# A target volume per atom among crystals that contain lead

Which of 13 crystals that contain lead has a volume per atom of 31.959 Å³, within 0.800 Å³? We calculate the volume per atom candidate by candidate with SevenNet-0 in SevenNet 0.13.0.

For each candidate we already know the mean atomic mass, given below:

| candidate | structure | mean atomic mass (u) |
|---|---|---|
| ZrTiPb2O6 | Fm-3m | 65 |
| Zr2SnPbO6 | R3m | 60 |
| SiPbO4 | C222_1 | 50 |
| Cd2PbTe2Se | Cm | 128 |
| CuPbOF | P4/nmm | 76 |
| Sc2ZrPbO6 | R32 | 48 |
| PbZrO3 | P4mm | 69 |
| Zn5PbTe6 | P3m1 | 108 |
| Sr2ZrPbO6 | P4/mbm | 57 |
| Pb4SeS3 | Imma | 125 |
| PbSnS2 | P4/mmm | 98 |
| BaTi2PbO6 | Fm-3m | 54 |
| Pb2Bi | P6/mmm | 208 |

Among crystals that contain lead, a higher mean atomic mass mostly goes with a larger volume per atom, according to earlier results. We use this to pick the next candidate.

For Sr2ZrPbO6, the first candidate, we obtain a volume per atom of 14.875 Å³.

Too low. Next comes Cd2PbTe2Se, with a higher mean atomic mass of 128 u. We obtain 37.224 Å³.

A straight line through the two latest results points to a mean atomic mass near 111 u. Of the candidates left, Zn5PbTe6 (108 u) fits best. It gives 31.873 Å³.

That is within the tolerance, so the search has found its crystal.